Density of Si2GeP4 (P2_1/m) as a function of biaxial strain in the (100) plane, and where it meets the target

At what biaxial strain in the (100) plane does the density of Si2GeP4 (P2_1/m) come to 2.684 g/cm³, within 0.006 g/cm³? The runs below, done with PBEsol in GPAW, answer this. I should say that runs are possible at -2.4, -1.2, 0, +1.2 and +2.4 % and at nothing in between.

The first run was at −1.2 %, with a result of 2.764 g/cm³. Up to now the value is too high. It is known that stretching a crystal usually lowers its density. Following that, the search moves on to +1.2 %, where the result is 2.705 g/cm³.

Going by a straight line through the last two points, the target should be reached near +2.1 %. The nearest available setting, +2.4 %, gave 2.673 g/cm³. The two neighbouring settings +1.2 % and +2.4 % give results on either side of 2.684 g/cm³, and neither is within the tolerance. The better of them is +2.4 %, with 2.673 g/cm³. A straight line between the two results meets the target at about +2.0 %, which falls between the available settings.

For reference, this is the full list of runs, in the same order as they were carried out.

```
strain (%)  density (g/cm³)
−1.2                  2.764
1.2                   2.705
2.4                   2.673
```